This section determines, by calculation with PBEsol in GPAW, the biaxial strain in the (110) plane that gives Pd (fcc) a Fermi velocity of 3.302 ×10⁵ m/s to within 0.020 ×10⁵ m/s. At settings other than -3, -2, -1 and 0 %, no runs could be done.

At 0 %, the first calculation yields 2.955 ×10⁵ m/s. At the outermost setting the first result falls short of the target. The remaining candidates all lie on one side of it, so -2 % follows, with the result 3.112 ×10⁵ m/s. The last step went in the right direction but not far enough. The next run is at -3 %, further along, and gives 3.299 ×10⁵ m/s. With 3.299 ×10⁵ m/s at -3 %, the target of 3.302 ×10⁵ m/s is met.